Which of 10 crystals of space group R-3 that contain oxygen has a minimum optical phonon frequency of 27.68 cm⁻¹, within 4.00 cm⁻¹? Minimum optical phonon frequency is calculated for one candidate at a time with HSE06 in the unnamed code.

Table: volume per atom per candidate, from earlier calculations.

```
candidate  volume per atom (Å³)
ZnSnO3                    11.42
La2TiInO6                 13.18
Ba2LaTaO6                 16.10
MnSnO3                    12.04
CaPbO3                    14.35
La2AlInO6                 12.38
La2CdSiO6                 12.27
CoSnO3                    11.38
La2InFeO6                 13.06
In2CdSiO6                 11.33
```

Earlier results for crystals of space group R-3 that contain oxygen show that those with a larger volume per atom mostly have a lower minimum optical phonon frequency. This guides the choice of candidates.

Candidate 1: ZnSnO3, result 115.43 cm⁻¹. Since the value is above the target, CaPbO3 is chosen for its larger volume per atom (14.35 Å³). Result: 104.59 cm⁻¹. This is too high, so a crystal with a larger volume per atom is next: Ba2LaTaO6, with 16.10 Å³. It gives 31.08 cm⁻¹. Search complete: this crystal meets 27.68 cm⁻¹.